We looked for the biaxial strain in its plane that brings the band gap of GeSe (single layer) to 0.94 eV (tolerance 0.02 eV), calculating with PBEsol in GPAW 26.7.0. Calculations can only be run at the following settings: -2, -1, 0, +1 and +2 %.

We started at 0 %, which gives 0.86 eV. Too low, but a single run gives no direction, so we added a run at −2 %. It gives 0.55 eV. Wrong direction: the other side, at +2 %, yields 1.02 eV. A straight line through the last two runs reaches the target at about +1.3 %. The nearest available setting is +1 %, which gives 0.94 eV. That is within the tolerance of the target, so the search stops here.